The question is this. At which share of Ni replaced by Au does the lattice parameter c of Al3CoNi2 (P-3m1) reach 4.9657 Å, within 0.0080 Å? Calculations with PBEsol in the unnamed plane-wave code will answer it. Only the settings 0, 8.33, 16.67 and 25 % can be computed. Values between them are not available.

A first calculation at 8.33 % yields 4.9803 Å. This is too high. One run does not show which way to go. A second run is therefore made at 16.67 %. It gives 5.0130 Å. The result moved further from the target. The next setting, 0 %, lies on the other side. There the value is 4.9399 Å. Neither 0 % nor 8.33 % gives a result within the tolerance, although the target of 4.9657 Å lies between them. No other setting lies in between. The closest result is 4.9803 Å, from 8.33 %. A straight line between the two points meets the target near 5.3 %.